The aim of this search is to identify, among 13 crystals with the half-Heusler structure, one whose lattice parameter a equals 6.06 Å to within 0.05 Å. Each candidate was calculated individually with UPET 0.3.1 at the PET-MAD-S 1.6+D3(BJ) level. For all candidates, the mean atomic mass is available beforehand, as listed below.

| candidate | mean atomic mass (u) |
|---|---|
| TaRuAs | 119 |
| ZrPdSn | 105 |
| LiHgP | 80 |
| TiPtSi | 90 |
| TiPdSn | 91 |
| TaRuSb | 135 |
| TiCoSb | 76 |
| YNiSb | 90 |
| TaRuBi | 164 |
| TiNF | 27 |
| YPtBi | 164 |
| ZrNF | 41 |
| HfNF | 70 |

Earlier results for crystals with the half-Heusler structure show that those with a higher mean atomic mass mostly have a larger lattice parameter a, and this trend was used to guide the choice of candidates.

1. Starting with TiCoSb, the calculated lattice parameter a is 5.81 Å.
2. Since the result is too low, a candidate with a higher mean atomic mass was selected, namely TiPdSn (91 u), which gives 6.14 Å.
3. Since the result is too high, a candidate with a lower mean atomic mass was selected, namely LiHgP (80 u), which gives 6.06 Å.

Its value matches the target of 6.06 Å within the tolerance, so this is the crystal being looked for.